The goal is a longitudinal speed of sound of 5.8 km/s for NiSi2 (fluorite), within 0.1 km/s. The setting varied is the share of Ni replaced by Ir. Calculations use PET-OMAD-S in UPET 0.3.1. Only the settings 0, 25, 50 and 75 % are available for runs.

At 25 %, the first run gives 6.3 km/s.

The first value exceeds the target. To find the direction, a second run is made at 50 %. Its result is 5.8 km/s.

The result is close enough to the target. The search finishes after two runs.